### Control of the ionisation energy of LaHS (P4/nmm) by thickness of a film with (100) faces

At which thickness of a film with (100) faces does the ionisation energy of LaHS (P4/nmm) reach 3.83 eV, within 0.06 eV? We answer this with r2SCAN calculations in VASP. The accessible settings are restricted to 4.1, 8.1, 12.2 and 16.3 Å.

We begin at 4.1 Å and obtain 5.59 eV.

The first run, at an extreme setting, gave a value too high, so only settings on one side remain. 8.1 Å is next and gives 4.34 eV.

The step went the right way but not far enough, so 12.2 Å follows. It gives 4.01 eV.

The last step did not go far enough. The next run, at 16.3 Å, gives 3.87 eV.

After four runs, the result at 16.3 Å, 3.87 eV, matches the target.

Below, each run is listed in the order in which it was made.

| thickness (Å) | ionisation energy (eV) |
|---|---|
| 4.1 | 5.59 |
| 8.1 | 4.34 |
| 12.2 | 4.01 |
| 16.3 | 3.87 |